### Determination of the biaxial strain in the (001) plane at which HfTiPb2O6 (Fm-3m) attains a prescribed mean nearest-neighbour distance

Runs at different values of the biaxial strain in the (001) plane were performed with r2SCAN in VASP in order to bring the mean nearest-neighbour distance of HfTiPb2O6 (Fm-3m) to 2.157 Å, within 0.001 Å. Runs can be carried out at -1, 0, +1 and +2 % and at no other settings.

The first calculation, at 0 %, gives 2.150 Å. Because stretching a crystal usually moves its atoms apart, and the current value is too low, the search was moved to +2 %. There, 2.159 Å was obtained. A setting between 0 % and +2 % is required, since the target lies between their results. At +1 %, 2.154 Å is obtained. Neither +1 % nor +2 % gives a result within the tolerance of the target, although these neighbouring settings bracket 2.157 Å. The closest result is that of +2 %, 2.159 Å. By linear interpolation, the target would be reached at about +1.6 %.

All runs described above are listed in the following table in the order in which they were performed.

| strain (%) | mean nearest-neighbour distance (Å) |
|---|---|
| 0 | 2.150 |
| 2 | 2.159 |
| 1 | 2.154 |